**Reaching a wanted minimum direct gap in Sc4ZnCdO8 (F-43m) by adjusting the shear strain between [110] and [001]**

Our aim is to find the shear strain between [110] and [001] at which Sc4ZnCdO8 (F-43m) has a minimum direct gap of 3.593 eV, within 0.006 eV. To this end we carry out a series of r2SCAN calculations in VASP. The calculations, however, can be carried out only at 0, +1.5, +3 and +4.5 %, so any answer has to come from among these settings.

Starting at 0 %, we obtain 3.629 eV.

The first run was made at one end of the range of settings, and its value came out too high. Only settings on one side of it are left to try, so we turn next to +1.5 %, which gives 3.597 eV.

That falls within the tolerance, so no further runs are needed, and the search is complete after two runs.